Calculations with PBEsol in GPAW were used to find the biaxial strain in the (0001) plane that brought the minimum direct gap of ZnCdTe2 (R3m) to 0.719 eV, within 0.008 eV. We could run the calculations at -4.5, -3, -1.5 and 0 %, and at no other settings.

Run 1 was made at -4.5 % and gave 0.606 eV. The first run had used a setting at one end of the range, and its result was too low. Only settings on one side were left, so -3 % came next. It gave 0.694 eV. Right direction, too short a step. Continued to 0 %: 0.743 eV. From a straight line through the last two points, the target lay at about -1.5 %. At -1.5 %, the nearest available setting, the result was 0.734 eV. The search stopped without success. Runs at the neighbouring settings -3 % and -1.5 % fell on either side of the target, 0.719 eV, both outside the tolerance. -1.5 % was the closer, with 0.734 eV. By linear interpolation the target corresponded to about -2.1 %.